Among 11 crystals that contain zinc, one with a minimum direct gap of 0.868 eV (tolerance 0.100 eV) is sought. The minimum direct gap is calculated candidate by candidate using LDA in GPAW. The crystal structures were relaxed beforehand with PBEsol. Known values of mean atomic mass for the candidates are as follows.

| candidate | structure | mean atomic mass (u) |
|---|---|---|
| ZnCdGeSnO6 | R3 | 47 |
| MgZn5O6 | P3m1 | 37 |
| Mg3Zn2SnO6 | Cm | 35 |
| Zn2SiO4 | I-42d | 32 |
| ScZnGaO4 | Imma | 35 |
| TiZnO3 | C2/m | 32 |
| MgZn3Hg2S6 | Cm | 68 |
| Zn3CdSe4 | P-43m | 78 |
| Mg5ZnO6 | C2/m | 24 |
| ZnCd2HgTe4 | P-4m2 | 125 |
| Zn2Cd2Te2SeS | Amm2 | 90 |

Earlier results for crystals that contain zinc show that those with a higher mean atomic mass mostly have a smaller minimum direct gap, which guides the choice of candidate.

The first calculation, for ZnCdGeSnO6, gives a minimum direct gap of 1.590 eV. This is too high, so a crystal with a higher mean atomic mass is tried next: MgZn3Hg2S6, whose mean atomic mass is 68 u. It gives 0.777 eV. With this result the crystal sought has been found, and the search ends.